At which pressure does the minimum direct gap of PtSn3Se2S6 (Cm) come to 0.994 eV, within 0.006 eV? We answer this with r2SCAN+D3(BJ) runs in VASP. The setup allows runs at 0, 1, 2 and 3 GPa and at no other settings.

We begin with 0 GPa, which yields 0.944 eV. Since the first run already uses an extreme setting and its value is too low, the search can only move one way. 1 GPa is next and gives 0.976 eV. Drawing a straight line through the last two points puts the target near 1.6 GPa. At 2 GPa, the nearest option, we obtain 1.004 eV. No setting meets the target. The neighbouring settings 1 GPa and 2 GPa bracket 0.994 eV, yet both miss the tolerance. 2 GPa comes closest at 1.004 eV, and linear interpolation puts the target near 1.6 GPa.